Searching tantalum vacancies in crystals that contain niobium for a given defect formation energy

The question is which of 12 tantalum vacancies in crystals that contain niobium has a defect formation energy of 2.31 eV, within 0.20 eV. The defect formation energy is calculated with PBE in VASP 6.6.1, for one candidate at a time.

The table below lists the outward shift of the neighbours of each candidate. These values come from earlier calculations.

```
candidate   crystal structure                                                                  defect  mean outward shift of neighbours (Å)
TaNbCo4                 F-43m                                            Ta vacancy, cell of 23 atoms                                -0.046
TaNbP2                     Cm                              Ta vacancy (site 1 of 2), cell of 23 atoms                                -0.031
TaNbN2                  P-3m1  Ta vacancy, +1.2% biaxial strain in the (0001) plane, cell of 31 atoms                                 0.053
Ta2NbC3                  Immm                                            Ta vacancy, cell of 29 atoms                                 0.049
Ta3NbC4                  R-3m                              Ta vacancy (site 1 of 2), cell of 31 atoms                                 0.045
Ti2Ta3NbC6                 Pm                              Ta vacancy (site 1 of 3), cell of 23 atoms                                 0.047
TaNb3C4                 Pm-3m                                            Ta vacancy, cell of 31 atoms                                 0.025
TaNbC                    P3m1                                            Ta vacancy, cell of 26 atoms                                 0.084
Ti2TaNbSi4               Pmmm                                            Ta vacancy, cell of 31 atoms                                -0.119
K3Ta2NbO9               P-3m1                                            Ta vacancy, cell of 29 atoms                                 0.194
TaNbN                    P31m                                            Ta vacancy, cell of 26 atoms                                 0.038
TaNb3                   Fm-3m                                            Ta vacancy, cell of 31 atoms                                -0.148
```

For tantalum vacancies in crystals that contain niobium, a larger outward shift of the neighbours mostly goes with a higher defect formation energy. The search uses this as a guide.

The first candidate is the Ta vacancy in TaNb3C4. Its defect formation energy comes out as 4.65 eV.

Since this is too high, the Ta vacancy in TaNbP2 is chosen next. Its outward shift of the neighbours, -0.031 Å, is smaller. It gives 4.46 eV.

This lies above the target. A crystal with a smaller outward shift of the neighbours is tried next: the Ta vacancy in Ti2TaNbSi4, at -0.119 Å. The result is 1.46 eV.

The value is too low. So the search moves to a larger outward shift of the neighbours. The next candidate is the Ta vacancy in TaNbCo4 (-0.046 Å), which gives 2.38 eV.

The value is close enough to 2.31 eV. This crystal is therefore the answer.